Calculations with PBEsol+DMFT in w2dynamics are performed on one candidate at a time to find which of 12 crystals that contain iridium has a Sommerfeld coefficient of 12.77 mJ/(K²·mol of atoms), within 0.10 mJ/(K²·mol of atoms). The geometries used here had been obtained beforehand by relaxation with r2SCAN. DMFT describes the paramagnet at 600 K. The quasiparticle mass enhancement of each candidate, known from earlier calculations, is listed in the following table.

| candidate | structure | mass enhancement |
|---|---|---|
| Co3Ni3Ir | R3m | 2.255 |
| Ir3RuO8 | Immm | 1.121 |
| IrMo3 | Pm-3n | 1.111 |
| IrRu3 | P6_3/mmc | 1.149 |
| NbIr | P4/mmm | 1.073 |
| VIrO4 | Cmmm | 1.432 |
| Ti3Ir | Pm-3n | 1.189 |
| Co3IrSi3Ge | R3 | 1.284 |
| TiIrSi | P-62m | 1.128 |
| NiIr | R-3m | 1.372 |
| PtIrWMo | Pmmm | 1.069 |
| Rh2Ir | Immm | 1.119 |

Earlier results for crystals that contain iridium show that those with a larger quasiparticle mass enhancement mostly have a larger Sommerfeld coefficient. This trend was used to guide the choice of candidates. The search is begun with Ir3RuO8, giving 1.49 mJ/(K²·mol of atoms). The value is too low, and Co3Ni3Ir, having a larger quasiparticle mass enhancement of 2.255, is therefore examined. It gives 12.82 mJ/(K²·mol of atoms). This crystal is therefore the one that was sought, and the search was concluded after two runs.